Which of these 12 crystals that contain magnesium reaches a formation energy of -3.033 eV/atom within 0.100 eV/atom? Running them in turn with PBEsol in VASP. Each candidate already has a calculated volume per atom. The values are below.

```
candidate	structure	volume per atom (Å³)
MgZn3Te4	P-43m	29.3
MgZnAsF	P3m1	20.3
Mg4SnTe4Se	R3m	25.9
MgAlB2C2	Pmm2	10.6
Mg4Cd3O7	Imm2	13.6
MgHfAl2O6	R32	9.3
MgZn2SnO4	P3m1	13.3
Mg5HgTe5S	Cm	31.5
MgHf2ZnO6	R3	11.4
Mg2GeSn5O8	Pm	14.9
MgTe	wurtzite	33.4
NaMgHBr2	P2/m	20.8
```

Among crystals that contain magnesium, earlier results link a larger volume per atom to a higher formation energy in most cases. The choice follows this.

1. First candidate: Mg5HgTe5S. Formation energy: -0.780 eV/atom.
2. Too high. Next comes MgHf2ZnO6, whose volume per atom is smaller at 11.4 Å³. Its result is -2.990 eV/atom.

So this crystal meets the target of -3.033 eV/atom. Search finished after two runs.